Among 11 crystals of three elements, which one has a minimum direct gap of 1.050 eV to within 0.090 eV? We calculate the minimum direct gap with r2SCAN+D3(BJ) in the unnamed code, taking one candidate at a time.

We begin from the mean nearest-neighbour distance of the candidates, taken from earlier calculations and given in the table that follows.

```
candidate             mean nearest-neighbour distance (Å)
Si7SnC8 (P3m1)                                      1.890
Zr3SnO8 (Immm)                                      2.076
ScSiS3 (P-31m)                                      2.234
H8C16O3 (P2_12_12_1)                                1.196
As2Te2S (R-3m)                                      2.751
Nb2Sn3S10 (C2/m)                                    2.467
HfWO5 (I4mm)                                        1.860
In4Se3S (P3m1)                                      2.613
GaAuF4 (Cmmm)                                       1.969
Hf3Se5S (Cm)                                        2.620
ZrHf2S6 (P-3m1)                                     2.548
```

We know from earlier results that, within crystals of three elements, a larger mean nearest-neighbour distance usually comes with a smaller minimum direct gap, and we let this guide the choice.

The first candidate is ZrHf2S6. Its minimum direct gap is 1.828 eV.

The result lies above the target, and we therefore turn to a crystal with a larger mean nearest-neighbour distance: Hf3Se5S, whose mean nearest-neighbour distance is 2.620 Å. It gives 1.088 eV.

Since the result falls within the tolerance, the search ends with this crystal.